### The density of states near the Fermi level across films that contain tungsten: locating a target value

Sequential PBEsol calculations in Quantum ESPRESSO are used to identify, among 15 films that contain tungsten, a crystal with a density of states near the Fermi level of 0.55 states/eV per atom within 0.03 states/eV per atom.

For each candidate, the mean nearest-neighbour distance is available from earlier calculations and is given in the table below.

| candidate | crystal structure | film | mean nearest-neighbour distance (Å) |
|---|---|---|---|
| WO2(001) | P4_2/mnm | 4.0 Å | 1.947 |
| NbW3Mo(100) | – | 13 Å, Nb at the surface | 2.664 |
| W2Mo(10-10) | CdI2 type | 15.4 Å | 2.637 |
| TiW(100) | Cmmm | 11.0 Å | 2.651 |
| WP2(100) | C2/m | 3.7 Å | 2.421 |
| WP(001) | Pnma | 9.3 Å | 2.437 |
| TaW2N3(10-10) | P-62m | 17.3 Å | 2.151 |
| W2Mo5(0001) | R-3m | 6.3 Å | 2.602 |
| W6C5(110) | C2/m | 13.1 Å | 2.065 |
| HfTiW2O8(010) | Cmmm | 6.9 Å | 1.937 |
| HfWN2(11-20) | P-6m2 | 8.8 Å | 2.112 |
| WMo2Si2Ge4(001) | C2/m | 18.7 Å | 2.601 |
| NiW3(111) | Cu3Au type | 8.9 Å | 2.676 |
| TiWSi2(100) | Imm2 | 4.6 Å | 2.519 |
| Nb2WMo2(110) | C2/m | 4.2 Å | 2.476 |

Previous results for films that contain tungsten establish a tendency for the density of states near the Fermi level to be higher where the mean nearest-neighbour distance is larger. The search makes use of this.

The first candidate, W2Mo5(0001), gives a density of states near the Fermi level of 0.99 states/eV per atom. This is above the target, so the next candidate has a smaller mean nearest-neighbour distance: TaW2N3(10-10), with a mean nearest-neighbour distance of 2.151 Å. It gives 0.48 states/eV per atom. The result is too low. Next is a crystal with a larger mean nearest-neighbour distance: WP2(100), with 2.421 Å. It gives 0.46 states/eV per atom. The result for WP2(100) moved away from the target, contrary to the rule of thumb, indicating that mean nearest-neighbour distance is not the only factor. Since the last result is too low, tried Nb2WMo2(110) (a larger mean nearest-neighbour distance, 2.476 Å) and got 1.15 states/eV per atom. A straight line through the last two results places the target at a mean nearest-neighbour distance of about 2.428 Å. The closest remaining candidate is WP(001) (2.437 Å), which gives 0.54 states/eV per atom. The crystal therefore matches the target of 0.55 states/eV per atom within tolerance, after five runs.